## A crystal with a target surface energy among films that contain antimony

To find which of 12 films that contain antimony comes within 0.020 J/m² of a surface energy of 0.845 J/m², I ran PBEsol in GPAW for one candidate at a time. Earlier calculations already give the mean nearest-neighbour distance of every candidate. They are listed below.

| candidate | crystal structure | film | mean nearest-neighbour distance (Å) |
|---|---|---|---|
| GaBSb2(11-20) | R3m | 4.0 Å | 2.296 |
| AlGa3SbAs3(010) | Cm | 6.1 Å | 2.480 |
| RbMnSb(100) | P4/nmm | 4.6 Å | 2.921 |
| AlBSbAs(11-20) | R3m | 7.7 Å | 2.192 |
| GaIn3Sb2As2(010) | Cm | 8.8 Å | 2.590 |
| GaIn2BiSb2(010) | Imm2 | 4.6 Å | 2.737 |
| Al2SbAs(11-20) | P3m1 | 12.5 Å | 2.499 |
| GaSb(100) | I-4m2 | 8.2 Å | 2.807 |
| AlGa2SbAs2(100) | Imm2 | 8.3 Å | 2.486 |
| Sr4BiSb(100) | I4mm | 5.0 Å | 3.280 |
| KCo2SbAs(100) | I4mm | 7.6 Å | 2.509 |
| In3SbP2(100) | I-4m2 | 4.3 Å | 2.533 |

For films that contain antimony, earlier results show a lower surface energy mostly in those with a larger mean nearest-neighbour distance. The search follows this.

First candidate: GaBSb2(11-20), giving 0.478 J/m².

Since the value is too low, the next choice is AlBSbAs(11-20), whose mean nearest-neighbour distance is smaller at 2.192 Å. The result is 0.837 J/m².

So this crystal is the one that was wanted, and no further candidates need to be checked.